The following question is considered: at which shear strain between [100] and [001] is a band gap of 1.07 eV obtained for Al2AsP (P-4m2), within 0.01 eV? It is answered by calculations with LDA in CP2K 2026.2. The settings open to calculation are restricted to 0, +1.8, +3.6 and +5.4 %.

The first run, at 0 %, gives 1.24 eV.

A value that is too high was obtained in the first run, which used the end point of the range of settings. The remaining settings all lie on one side of it, and +3.6 % is taken next. It gives 1.07 eV. The tolerance is thereby met, and no further runs are needed.